The question was at which biaxial strain in the (001) plane the volume per atom of VAlFe2 (Heusler) comes to 11.517 Å³, within 0.020 Å³. We answered it with PET-OMat-S calculations in UPET. The calculations are limited to -1, -0.5, 0, +0.5 and +1 %.

We started at +1 % and obtained 11.746 Å³.

So far the result is too high. It is known that stretching a crystal usually gives it more volume. The search therefore moves to +0.5 %. There the value is 11.665 Å³.

From the last two runs, a linear estimate puts the target at about -0.41 %. The run at the nearest setting, -0.5 %, yielded 11.505 Å³.

This lies within the tolerance of the target value. No further runs are needed.